**The mean nearest-neighbour distance we want: a search through crystals of space group C2/m**

Among 13 crystals of space group C2/m, I look for one with a mean nearest-neighbour distance of 1.7568 Å, within 0.0500 Å, calculating one candidate at a time with PET-MAD-S 1.6 in UPET 0.3.1. Here is the known mean atomic mass of every candidate.

| candidate | mean atomic mass (u) |
|---|---|
| Pb4Te2SeS | 149.38 |
| Zr2Ti2NbN5 | 44.11 |
| Sr2MgB2O6 | 28.83 |
| Na2AgBi3S6 | 81.10 |
| ZrSiO4 | 30.55 |
| Zr4W3N7 | 72.46 |
| Ir2B3 | 83.37 |
| YSc4AlIn2N8 | 39.84 |
| Nb3Mo4 | 94.65 |
| TaMo5N6 | 62.06 |
| Mg6Te4SeS | 63.94 |
| Sn6Te3Se2S | 107.09 |
| Sr2LaTaAs4 | 99.35 |

Earlier results for crystals of space group C2/m show that those with a higher mean atomic mass mostly have a larger mean nearest-neighbour distance, and I use that to guide the choice.

For YSc4AlIn2N8, the first candidate, the mean nearest-neighbour distance comes out at 2.2292 Å. Too high, so I move to a lower mean atomic mass. Sr2MgB2O6 has 28.83 u and comes out at 1.6601 Å. A straight line through the last two results puts the target at a mean atomic mass of about 30.70 u. Of the crystals left, ZrSiO4 comes nearest (30.55 u), and it gives 1.7487 Å. It falls within the tolerance, so this crystal is the one, found after three runs.